## Search among crystals of four elements for a target effective hole mass

Which of 10 crystals of four elements has an effective hole mass of 0.44 mₑ, within 0.01 mₑ? The effective hole mass is calculated one candidate at a time with vdW-DF-cx in SIESTA.

Earlier calculations give the minimum direct gap for each candidate. These values are listed below.

| candidate | structure | minimum direct gap (eV) |
|---|---|---|
| Mg2Cd3Hg3S8 | P222 | 1.04 |
| Cd4P6ICl | C2 | 1.51 |
| TaPb2BiO6 | R-3 | 1.95 |
| LaYAl2S6 | R32 | 1.30 |
| Zn4TeSe2S | Pmm2 | 1.22 |
| TaSn2BiO6 | R-3 | 2.05 |
| Be3HgTe2S2 | R3m | 0.99 |
| LaYAl2Se6 | R32 | 0.73 |
| MgIn2GeN4 | I-4 | 0.81 |
| Mg2Cd3Te4Se | R3m | 0.71 |

Earlier results for crystals of four elements show that those with a larger minimum direct gap mostly have a larger effective hole mass. This guides the choice. The first candidate is Cd4P6ICl. Its effective hole mass comes out at 0.46 mₑ. The value is above the target, so we pick a smaller minimum direct gap. LaYAl2S6 has 1.30 eV and gives 0.44 mₑ. This crystal matches the target. No further candidates are needed.